Calculations with MACE-MPA-0 in MACE were made one candidate at a time to find which of 11 crystals that contain niobium had a Debye temperature of 393.02 K, with a tolerance of 10.00 K.

The table below lists the mean atomic mass of the candidates, which was known before the search began.

| candidate | structure | mean atomic mass (u) |
|---|---|---|
| NbAlN2 | R-3m | 36.98 |
| NbRh3 | Cu3Au type | 100.41 |
| Ta4Nb2C2N | P1 | 105.29 |
| Nb2CoIr | P4/mmm | 109.24 |
| TaNbVN3 | Pm | 61.14 |
| NbWMoSi6 | Imm2 | 60.13 |
| Nb2WCN2 | P3m1 | 68.28 |
| TaNb3C4 | Imm2 | 63.46 |
| TiNb2Mo5 | Cm | 89.18 |
| Ta2Nb4C3 | Cm | 85.51 |
| NbPt2Mo | Pmm2 | 144.75 |

In choosing among the candidates, use was made of earlier results for crystals that contain niobium: those with a higher mean atomic mass had mostly shown a lower Debye temperature.

For NbRh3, the first candidate, the Debye temperature was 471.60 K.

The result exceeded the target, and a candidate with a higher mean atomic mass was chosen, Nb2CoIr at 109.24 u. This gave 324.42 K.

A linear estimate from the last two results placed the target near a mean atomic mass of 105.12 u. The closest remaining candidate was Ta4Nb2C2N, with 105.29 u, which gave 393.90 K.

It was thus the crystal that had been looked for, with a result matching the target of 393.02 K.